The question addressed is at which pressure the mean nearest-neighbour distance of Zn4SeS3 (P-43m) reaches 2.31 Å, within 0.01 Å. This is answered by SevenNet-0+D3(BJ) calculations in SevenNet. For this question, results can be obtained at 0, 5, 10 and 15 GPa only.

A first run was made at 15 GPa, giving 2.24 Å. It is known that pressure usually brings the atoms closer together. As the current value is too low, 10 GPa is chosen for the next run, and a value of 2.27 Å is obtained. According to a straight line through the last two points, the target lies at about 3.3 GPa. A run at the nearest setting, 5 GPa, yielded 2.31 Å. The value is accepted, since it falls within the tolerance of the target. The search ends after three runs.